# Searching films with (110) faces that contain chlorine for a chosen ionisation energy

The question: which of 12 films with (110) faces that contain chlorine has an ionisation energy of 5.55 eV, within 0.07 eV? The ionisation energy is calculated with PBE in CP2K 2026.2, for one candidate at a time. The table shows the band gap for every candidate, taken from earlier calculations.

| candidate | crystal structure | film | band gap (eV) |
|---|---|---|---|
| Cs2PbCl6(110) | Fm-3m | 3.8 Å | 1.6 |
| CuCl(110) | zinc blende | 3.8 Å | 1.4 |
| AgCl(110) | rock salt | 11.9 Å | 1.1 |
| LiAgCl2(110) | – | 7 Å, Ag at the surface | 2.0 |
| SrCa2Cl2F4(110) | – | 10 Å, Cl at the surface | 5.5 |
| Cs2PtBr4Cl2(110) | – | 8 Å, Cl at the surface | 1.7 |
| NaLiCl2(110) | – | 7 Å, Na at the surface | 4.5 |
| RbKCl2(110) | P4/mmm | 9.8 Å | 4.8 |
| LiCuCl2(110) | – | 7 Å, Cu at the surface | 1.2 |
| LiCl(110) | – | 7 Å, Li at the surface | 5.2 |
| CsTlBrCl(110) | P4mm | 3.4 Å | 3.2 |
| KCl(110) | CsCl type | 16.3 Å | 4.2 |

For films with (110) faces that contain chlorine, earlier results link band gap and ionisation energy. Where the band gap is larger, the ionisation energy is mostly higher too. That steers the search. First up is CuCl(110), with a result of 4.80 eV. Too low. The next candidate should have a larger band gap. We take CsTlBrCl(110) (3.2 eV), which gives 5.21 eV. Drawing a straight line through the last two results suggests a band gap of about 4.7 eV. Next is RbKCl2(110), which comes nearest with 4.8 eV. It returns 6.04 eV. A straight line through the last two results puts the target at a band gap of about 3.9 eV. Of the candidates left, KCl(110) comes nearest, at 4.2 eV, and it gave 5.55 eV. That matches 5.55 eV. The search ends after four runs.